This section searches for the biaxial strain in the (001) plane that gives GePb5O8 (P-1) a band gap of 3.201 eV, within 0.009 eV, using HSE06 in VASP. The crystal structures were relaxed beforehand with r2SCAN+rVV10, a different method from the one used for these values. Only the settings -2, -1, 0, +1 and +2 % can be used for runs.

The search begins with a run at 0 %, which gives 3.303 eV.

Since the result is too high and a single point says nothing about the direction, we add a run at −1 %, which gives 3.344 eV.

A straight line through the last two runs reaches the target at about +2.5 %. The nearest setting available is +2 %, which gives 3.201 eV.

The result is within the tolerance, which ends the search.